Which strain along [010] under uniaxial stress gives Ba2TaBiO6 (C2/m) a minimum direct gap of 3.38 eV, to within 0.02 eV? Calculations with HSE06 in VASP are used to find out. Consider only -4.5, -3, -1.5 and 0 %, since runs at any other setting are not possible here.

Start with 0 %. The result is 3.59 eV. The first value is too high, and it was obtained at an end of the range. Only one direction is left. Setting -1.5 % gives 3.48 eV. Drawing a straight line through the last two results puts the target near -2.9 %. The closest setting available is -3 %. It gives 3.37 eV. The result is within the tolerance of the target value, so no further run is needed. The search took three runs.